Target: a work function of 5.85 eV, within 0.06 eV, among 11 films that contain oxygen. Calculations run one candidate at a time, with PBEsol in VASP.

From earlier calculations, mean nearest-neighbour distance for each candidate is as follows.

```
candidate      crystal structure                    film  mean nearest-neighbour distance (Å)
NbVO4(100)               P-42_1m                   9.4 Å                               1.8970
Sr4As2O(100)              I4/mmm                  12.0 Å                               2.7122
Sc2Se2O(0001)                  –  7 Å, Se at the surface                               2.3967
InAgO2(10-10)               R-3m                   3.8 Å                               2.0504
MgCdO2(10-10)               R-3m                   4.5 Å                               2.0071
WO3(101)                  P4/ncc                  11.0 Å                               1.7945
WMoO4(010)                  Cmmm                  14.0 Å                               1.9486
IrRuO4(010)                 Cmmm                   6.3 Å                               1.9357
InCuO2(11-20)               P3m1                   5.1 Å                               1.9882
IrO2(100)                 rutile                   4.5 Å                               1.9498
HfWO4(100)                  Cmmm                   6.8 Å                               1.9424
```

Guide for the choice: in earlier results for films that contain oxygen, mean nearest-neighbour distance and work function mostly move in opposite directions, a larger mean nearest-neighbour distance with a smaller work function.

A first calculation for Sc2Se2O(0001) gives 4.82 eV.

Since the value is too low, MgCdO2(10-10) is tried next for its smaller mean nearest-neighbour distance of 2.0071 Å. It gives 4.71 eV.

For MgCdO2(10-10) the value moved away from the target, against the rule of thumb. The mean nearest-neighbour distance alone does not decide, and the search continues. To raise the result, the next crystal has a smaller mean nearest-neighbour distance: WO3(101), at 1.7945 Å. Its calculation gives 5.84 eV.

This is the crystal sought, and the search ends.